This search looked among 8 crystals that contain nickel for one with a density of 8.861 g/cm³, within 0.200 g/cm³. Candidates were calculated one after another using PBE in VASP. The mean atomic mass was available for all candidates before the search and is shown in the following table.

\begin{tabular}{lrr}
\hline
candidate & structure & mean atomic mass (u) \\
\hline
MnNiC2O6 & R-3 & 23.4 \\
CoNiB2 & P2\_1/m & 34.8 \\
NiRhMo6 & Pm-3 & 92.2 \\
Ni3CuAg2 & P3m1 & 75.9 \\
Fe3Ni3AsP2 & Pm & 53.4 \\
MnFeCoNi & P4mm & 57.1 \\
Mg2Ni & I4/mcm & 35.8 \\
Ni4SiGe & C2/m & 55.9 \\
\hline
\end{tabular}

The choice of the next candidate was guided by earlier results for crystals that contain nickel: in these, a higher mean atomic mass was mostly found together with a higher density.

The first calculation, for MnNiC2O6, gave a density of 3.939 g/cm³.

The result was below the target, and the next candidate was chosen with a higher mean atomic mass. This was Ni3CuAg2 (75.9 u), which gave 9.316 g/cm³.

Being too high, this pointed to a crystal with a lower mean atomic mass. The choice was MnFeCoNi, with 57.1 u, and it gave 7.984 g/cm³.

The search closed without a result. From the values obtained and the rule that guided the choice of candidates, the mean atomic mass sought lay between 57.1 u and 75.9 u. Of the candidates still untried, none fell between these limits. Among the crystals computed, Ni3CuAg2 was closest, at 9.316 g/cm³.